At what pressure does the lattice parameter c of VPb2BiO6 (P4/mmm) come to 8.12 Å, within 0.01 Å? To find out, calculations were run with PET-OMat-S in UPET. Calculations are available only at the settings 0, 2, 4 and 6 GPa.

The initial run is made at 4 GPa and gives 8.16 Å.

It is established that pressure usually shortens the lattice parameters. Since the value so far is too high, the search moved to 6 GPa, where the calculation gave 8.12 Å.

This is close enough to the target of 8.12 Å, and the search stops.